Task: find, among 12 crystals that contain sulfur, a crystal whose minimum direct gap is 2.1 eV (tolerance 0.1 eV). Method: WC, program: FLEUR, one candidate per run. The geometries come from an earlier relaxation with r2SCAN. Known in advance for every candidate: the mean atomic mass.

| candidate | structure | mean atomic mass (u) |
|---|---|---|
| NaLuS2 | R-3m | 66 |
| ZnS | wurtzite | 49 |
| BeCd3SeS3 | R3m | 65 |
| HgPb5S6 | P-6m2 | 119 |
| ZnGa2S4 | I-4 | 48 |
| Pb2SeS | R-3m | 131 |
| Cd5HgS6 | P3m1 | 80 |
| NbInCS | R3m | 63 |
| AgHgSI | Pmma | 117 |
| Ba2TeS | R-3m | 109 |
| ZnS | R3m | 49 |
| Pb2SeS | P4/nmm | 131 |

The choice is guided by earlier results for crystals that contain sulfur: in these, a higher mean atomic mass mostly comes with a smaller minimum direct gap.

1. Ba2TeS is calculated first and gives 1.9 eV.
2. The last result is too low, so the next candidate has a lower mean atomic mass: Cd5HgS6, with 80 u. It gives 0.5 eV.
3. The result for Cd5HgS6 moved away from the target, against the rule of thumb. The mean atomic mass is therefore not all that counts. The search continues. To raise the result, ZnS (wurtzite) is taken next, with a lower mean atomic mass of 49 u. It gives 2.1 eV.

This is the crystal that was looked for. The search took three runs.